## Searching crystals that contain selenium for a chosen longitudinal speed of sound

We search 10 crystals that contain selenium for a longitudinal speed of sound of 3.667 km/s, within 0.070 km/s, calculating one candidate at a time with CHGNet 0.3.0 in the chgnet package. We already know the mean nearest-neighbour distance of each candidate from previous calculations. The values are as follows.

```
candidate              mean nearest-neighbour distance (Å)
Mg2Cd3Se5 (I-4m2)                                   2.6453
Ba2Fe2Se2OF2 (I4/mmm)                               2.5078
Mn2SeSO8 (Amm2)                                     1.6695
SnSe (rock salt)                                    3.0307
Cd2SeS (P-4m2)                                      2.6026
MgSe (rock salt)                                    2.7490
Rb2Se (antifluorite)                                3.5093
Mg2SeS (P-4m2)                                      2.5055
GeSe (rock salt)                                    2.8331
Mg2CrSeO8 (Amm2)                                    1.7345
```

Among crystals that contain selenium, a larger mean nearest-neighbour distance mostly goes with a lower longitudinal speed of sound, according to earlier results. This guides our next pick.

We start with Mg2SeS, whose longitudinal speed of sound comes out at 4.773 km/s. We need a lower value, so we choose Rb2Se, with a larger mean nearest-neighbour distance of 3.5093 Å. Its result is 2.994 km/s. The last two results, on a straight line, place the target at a mean nearest-neighbour distance near 3.1296 Å. SnSe lies closest with 3.0307 Å and gives 2.911 km/s. Contrary to the rule of thumb, SnSe takes us further from the target. Clearly, the mean nearest-neighbour distance is not all that counts. We need a higher value, so we choose Ba2Fe2Se2OF2, with a smaller mean nearest-neighbour distance of 2.5078 Å. Its result is 3.655 km/s. So this is the crystal we want. The search takes four runs in total.